# Screening crystals of space group R3c that contain oxygen for a target Debye temperature

We look for a crystal among 9 crystals of space group R3c that contain oxygen whose Debye temperature is 565.0 K, to within 10.0 K. Each candidate is calculated in turn, using PBEsol in Quantum ESPRESSO 7.5. The table below gives the volume per atom of each candidate, taken from earlier calculations.

```
candidate,volume per atom (Å³)
LiNbO3,10.521
AlInO3,10.178
ScAlO3,9.693
NaNbO3,11.965
LiBiO3,11.656
HfZnO3,11.482
AlGaO3,9.072
YGaO3,11.226
ScInO3,12.103
```

For crystals of space group R3c that contain oxygen, earlier results link the volume per atom and the Debye temperature. Where the volume per atom is larger, the Debye temperature is mostly lower. This guides the selection. First, ScAlO3 is calculated. The result is 786.7 K. The result exceeds the target. So we choose LiBiO3, whose volume per atom is larger at 11.656 Å³. Its result is 429.4 K. The target is estimated at a volume per atom of about 10.911 Å³ by a straight line through the last two points, and YGaO3, with 11.226 Å³, is the closest remaining choice. It gives 499.6 K. A straight line through the last two results puts the target at a volume per atom of about 10.825 Å³. Of the crystals left, LiNbO3 comes nearest with 10.521 Å³, and it gives 565.8 K. This is the crystal that was looked for. No further candidates need to be checked.